MgSiO3 (Cmcm): adjusting strain along [100] under uniaxial stress to reach a set minimum direct gap

Runs with AK13 in VASP search for the strain along [100] under uniaxial stress that brings the minimum direct gap of MgSiO3 (Cmcm) to 6.394 eV, within 0.020 eV. These calculations used structures already relaxed with HSE06. Runs are possible only at -1.2, 0, +1.2 and +2.4 %.

Run one: 0 %, giving 6.577 eV. Above target. A second run at -1.2 % is needed to see the direction, and it gives 6.676 eV.

The last two results, joined by a straight line, point to about +2.2 %. At +2.4 %, the closest setting, the value is 6.184 eV. By a linear estimate, the target lies near +0.9 %. The next run uses the nearest setting, +1.2 %, and returns 6.383 eV. Close enough to 6.394 eV. The search stops after four runs.